**Matching a required band gap within a set of crystals that contain hafnium**

Using SIESTA 5.4.2 at the PBEsol level, I search 10 crystals that contain hafnium for a band gap of 4.49 eV, with a tolerance of 0.10 eV, calculating one candidate at a time. The geometries come from an earlier relaxation with r2SCAN, not from the method used for the properties. The following table lists the mean atomic mass of all candidates, which is known beforehand.

| candidate | mean atomic mass (u) |
|---|---|
| HfSiGeO6 (P2) | 41.7 |
| ZrHf3W2N6 (R3) | 89.9 |
| HfNiGe2 (Pmn2_1) | 95.6 |
| Hf3V2N5 (Immm) | 70.7 |
| HfMoSiC (R3m) | 78.6 |
| BaCaHf2O6 (P4/mmm) | 63.0 |
| HfSn3Se8 (R-3m) | 97.2 |
| HfSiO4 (R-3m) | 45.1 |
| Hf2WGeO8 (P2) | 61.8 |
| HfAl2PbO6 (P4/mmm) | 53.6 |

Since earlier results for crystals that contain hafnium mostly pair a higher mean atomic mass with a smaller band gap, I use the mean atomic mass to pick which candidate to try. I begin with HfSiO4 and find a band gap of 1.65 eV. With the result below the target, I move to HfSiGeO6, whose mean atomic mass of 41.7 u is lower. The calculation gives 4.49 eV. The value agrees with 4.49 eV within the tolerance, so this crystal is the answer to the search.